A search among crystals of three elements for a crystal with a given density

The task is to find, among 10 crystals of three elements, a crystal with a density of 15.217 g/cm³ to within 0.200 g/cm³. Each candidate is calculated in turn with PET-MAD-S 1.6 in UPET. Each candidate's mean atomic mass, already known, appears in the table below.

| candidate | mean atomic mass (u) |
|---|---|
| Hf3SiO8 (Pmm2) | 57.6 |
| Ga3Ir4Si (Im-3m) | 125.8 |
| Ga6As5P (Cm) | 68.7 |
| RbLuS2 (R-3m) | 81.1 |
| In2CuAu (P-3m1) | 122.5 |
| Y4As2Se3 (P-6m2) | 82.5 |
| PdPtSi2 (Cc) | 89.4 |
| GeSiC2 (I-42d) | 31.2 |
| ZrTaSi2 (R-3m) | 82.1 |
| Zr2Ti3N5 (I4/mmm) | 39.6 |

Previous results for crystals of three elements suggest that their density mostly rises with the mean atomic mass, being higher where the mean atomic mass is higher. This relation guided which candidates were tried.

1. We begin with ZrTaSi2, which gives 7.595 g/cm³.
2. To raise the result, we choose a crystal with a higher mean atomic mass, Ga3Ir4Si at 125.8 u, which gives 15.313 g/cm³.

The search thus ends with this crystal as the one that was sought.